Take Ti2AlO4 (spinel). Which pressure gives it a lattice parameter a of 8.14 Å, to within 0.01 Å? We'll find out by running PBEsol in VASP 6.6.1. Runs are possible at 0, 3, 6, 9 and 12 GPa. That's the full list.

The first run is at 0 GPa, and it gives 8.27 Å. So far the value is too high. We know that pressure usually shortens the lattice parameters. So the next setting is 6 GPa. It gives 8.20 Å. A linear estimate from the last two runs says about 11.1 GPa. Closest available is 12 GPa. It gives 8.14 Å. That is within the tolerance. We stop here.

Here is the full list of runs, in the order they were done.

| pressure (GPa) | a (Å) |
|---|---|
| 0 | 8.27 |
| 6 | 8.20 |
| 12 | 8.14 |